Target volume per atom for NbNiSi (half-Heusler): a scan over biaxial strain in the (111) plane

This search looks for the biaxial strain in the (111) plane that brings the volume per atom of NbNiSi (half-Heusler) to 14.514 Å³. A deviation of up to 0.020 Å³ is accepted. All runs use PBEsol in VASP 6.6.1. Runs were possible only at the settings -2.25, -1.5, -0.75 and 0 %.

Run one is at -1.5 %, with a result of 14.618 Å³.

The result so far is too high. It is known that stretching a crystal usually gives it more volume. The next run therefore uses -2.25 %. It gives 14.523 Å³. The result falls within the tolerance. In total, the search took two runs.